The question was which of 10 crystals of space group P-6m2 that contain phosphorus has a mean nearest-neighbour distance of 2.2630 Å, within 0.0300 Å. I calculated the mean nearest-neighbour distance one candidate at a time with rev-vdW-DF2 in VASP 6.6.1.

Below is the mean atomic mass of each candidate, which was known beforehand.

| candidate | mean atomic mass (u) |
|---|---|
| ScInPI | 79 |
| RuPI | 86 |
| VMoP2I2 | 77 |
| TiBPN | 26 |
| WMoP2I2 | 99 |
| Ga2PCl | 51 |
| PTeF | 59 |
| Ga3B3PN5 | 29 |
| TaWP2I2 | 113 |
| InBP2 | 47 |

To choose, I relied on what earlier results show for crystals of space group P-6m2 that contain phosphorus: where the mean atomic mass is higher, the mean nearest-neighbour distance is mostly larger too. The first candidate was PTeF, and its mean nearest-neighbour distance came out as 2.6580 Å. The value was above the target. Going to a lower mean atomic mass meant TiBPN, at 26 u, which gave 1.8995 Å. A straight line through the last two results puts the target at a mean atomic mass of about 42 u. Of the candidates left, InBP2 comes nearest (47 u), and it gave 2.2430 Å. That puts it within the tolerance, so I stopped the search with this crystal.